Which biaxial strain in the (0001) plane gives GeSiC2 (R3m) an isotopically pure lattice thermal conductivity at 300 K of 212.8 W/(m K) within 4.0 W/(m K)? Calculations with PBEsol in Quantum ESPRESSO 7.5 answer this. Only 0, +1, +2 and +3 % can be used as settings for the runs.

Starting from +2 % gives 183.8 W/(m K). The value is below the target. To see the direction of change, the next run is at +3 %, which gives 157.4 W/(m K). By a linear estimate, the target lies at about +0.9 %. The next run uses +1 %, the nearest available, and gives 210.8 W/(m K). The tolerance is met, and the search concludes.